The task is to find the biaxial strain in the (0001) plane at which MgPb2Se3 (P-3m1) has a mean nearest-neighbour distance of 2.9325 Å, within 0.0030 Å, using PET-OMat-S in UPET. Calculations are available only at the following settings: -2.4, -1.2, 0, +1.2 and +2.4 %.

The first run, at 0 %, gives 2.9488 Å. Because stretching a crystal usually moves its atoms apart and the value so far is too high, -1.2 % is the setting to try next. It gives 2.9338 Å. This is within the tolerance, which ends the search after two runs.